Search among crystals that contain silicon for a specified effective hole mass

A crystal with an effective hole mass of 1.387 mₑ, within a tolerance of 0.050 mₑ, is sought among 13 crystals that contain silicon. Calculations are performed one crystal at a time, with r2SCAN+rVV10 in the unnamed plane-wave code.

The table below lists the band gap of the candidates, as determined in earlier calculations.

| candidate | band gap (eV) |
|---|---|
| SiGe3Sn4O16 (Imm2) | 2.17 |
| SiPbS4 (P-4m2) | 0.90 |
| PdSiS3 (C2/m) | 1.33 |
| SiSnS4 (P-4m2) | 1.68 |
| Cd4SiGeSn2O12 (R-3) | 1.92 |
| Si3GeO8 (Cmmm) | 4.96 |
| Si7GeC8 (R3m) | 1.68 |
| Si3Ge2SnC6 (P-62m) | 1.40 |
| ZnSiN2 (R3m) | 1.15 |
| TiZn4SiO8 (F-43m) | 3.27 |
| Si3GeSn4O16 (Imm2) | 2.71 |
| HfSiSn2O8 (Cmmm) | 3.03 |
| SiCO4 (Cmmm) | 2.79 |

In earlier results for crystals that contain silicon, the band gap and the effective hole mass mostly rise together: a larger band gap goes with a larger effective hole mass. This trend is used in selecting the next candidate.

Si7GeC8 was calculated first and yielded 0.593 mₑ.

Being below the target, the result points to a larger band gap. For HfSiSn2O8 (band gap 3.03 eV), the calculation gave 1.817 mₑ.

A straight line through the last two results put the target at a band gap of about 2.56 eV. Of the remaining candidates, Si3GeSn4O16 came nearest (2.71 eV) and gave 1.477 mₑ.

To bring the value down, the search moved to a smaller band gap: SiGe3Sn4O16, with 2.17 eV, gave 1.430 mₑ.

With this result inside the tolerance, the search among the crystals was concluded after four runs.